To find the pressure at which Hf3Pt (P6_3/mmc) has a mean nearest-neighbour distance of 2.8507 Å within 0.0020 Å, runs at several settings are calculated with PBEsol in GPAW 26.7.0. Calculations are available only at 0, 2.5, 5 and 10 GPa.

The search begins at 0 GPa, which gives 2.9001 Å. The value found up to this point is too high. Pressure usually brings the atoms closer together, so the search moves to 2.5 GPa, where the result is 2.8870 Å. The last two runs, joined by a straight line, point to about 9.4 GPa. The nearest setting on offer is 10 GPa. It gives 2.8516 Å. That is close enough to the target of 2.8507 Å, and the search stops here.